Sought is a crystal among 9 crystals that contain magnesium whose minimum direct gap lies within 0.1 eV of 1.8 eV. Calculations use HSE06 in VASP, one candidate after another. All structures come from an earlier relaxation with PBEsol, a different method.

Already available for every candidate is its mean atomic mass:

| candidate | structure | mean atomic mass (u) |
|---|---|---|
| MgZnAsF | P-6m2 | 46 |
| Mg4Ta2O9 | P321 | 40 |
| MgS | zinc blende | 28 |
| MgTiGaIr | F-43m | 84 |
| MgTe | wurtzite | 76 |
| MgHgTeSe | Pmm2 | 108 |
| MgZnFeH6 | F-43m | 17 |
| MgGeSeS | R3m | 52 |
| MgZnO2 | I-42d | 30 |

Guide for the choice: in earlier results for crystals that contain magnesium, the minimum direct gap is mostly smaller where the mean atomic mass is higher. For MgZnFeH6, the first candidate, the calculation gives 4.0 eV. Above the target: a higher mean atomic mass is needed, and MgTe, at 76 u, gives 3.3 eV. Since the value is too high, the search moves to a higher mean atomic mass. The choice is MgHgTeSe (108 u), which gives 1.2 eV. Since the value is too low, the search moves to a lower mean atomic mass. The choice is MgTiGaIr (84 u), which gives 1.8 eV. This is the crystal that was looked for, so the search ends here.